A step-by-step screen of crystals that contain silver for a wanted maximum zone-centre phonon frequency without LO shift

Here we search among 11 crystals that contain silver for a crystal with a maximum zone-centre phonon frequency without LO shift of 337 cm⁻¹, give or take 20 cm⁻¹. Each candidate is calculated separately with PBE in GPAW 26.7.0. To guide the search, we use the mean atomic mass, which is already known for every candidate and is listed in the following table.

```
candidate             mean atomic mass (u)
AgInTe2 (I-42d)                        119
Al5AgS8 (F-43m)                         36
Li2AgBi (Cmcm)                          83
NbAg7 (Im-3m)                          106
AgAuPb2 (Heusler)                      180
Cd2AgAu (Heusler)                      132
CuAgBr2 (R3m)                           83
Ag3AuCl4 (P-43m)                        83
Ag2Se (antifluorite)                    98
LiAg2 (CdI2 type)                       74
AgBiO2 (R-3m)                           87
```

We can let earlier results guide the search. Among crystals that contain silver, those with a higher mean atomic mass have mostly shown a lower maximum zone-centre phonon frequency without LO shift.

Our first choice is NbAg7. Its maximum zone-centre phonon frequency without LO shift turns out to be 174 cm⁻¹.

The result is too low. Following our rule, we turn to LiAg2, which has a lower mean atomic mass of 74 u, and obtain 349 cm⁻¹.

That is close enough to 337 cm⁻¹, which makes this crystal the one we wanted. We needed two runs to find it.